### The density of SnGeSiC (Pmm2) as a function of pressure

The goal is a density of 5.432 g/cm³ for SnGeSiC (Pmm2), within 0.050 g/cm³. We vary the pressure and calculate with PET-MAD-S 1.6 in UPET. Calculations are available only at 0, 4, 8, 12 and 16 GPa.

A first run at 4 GPa yields 5.531 g/cm³.

The current result is too high. It is known that pressure raises the density. The search therefore moves to 0 GPa, which gives 5.303 g/cm³.

Between the neighbouring settings 0 GPa and 4 GPa, the result passes through the target of 5.432 g/cm³. Neither setting is within the tolerance. The nearest result is 5.531 g/cm³ at 4 GPa. By linear interpolation, the target would be reached at about 2.3 GPa.